## Reaching a set band gap in CaZn2As2 (P-3m1) by adjusting the biaxial strain in the (0001) plane

At which biaxial strain in the (0001) plane does the band gap of CaZn2As2 (P-3m1) come to 0.602 eV, within 0.002 eV? Calculations with PBEsol in VASP 6.6.1 answer this. The data set covers -3, -2, -1 and 0 % and no intermediate settings.

The search opens with a run at 0 %, which gives 0.437 eV.

A first run at the edge of the range gave a value that was too low. Because settings remain on one side only, -2 % is tried next. It gives 0.602 eV. This is within the tolerance, so the search ends here.